The question was at which biaxial strain in the (010) plane the mean nearest-neighbour distance of TaNbW2S8 (Pmm2) reaches 2.4375 Å, within 0.0010 Å. It was answered by calculations with PBE+D3(BJ) in GPAW 26.7.0. The settings at which runs are possible are limited to 0, +1.5, +3 and +4.5 %.

The first run, at 0 %, gave 2.4198 Å. So far the value is too low. The next setting, +1.5 %, was picked on the side indicated by the fact that stretching a crystal usually moves its atoms apart, and it gave 2.4287 Å. A linear estimate from the last two runs puts the target at about +3.0 %, so the nearest setting available, +3 %, was used next. It gave 2.4382 Å. This agrees with the target of 2.4375 Å within the tolerance. In total, three runs were made.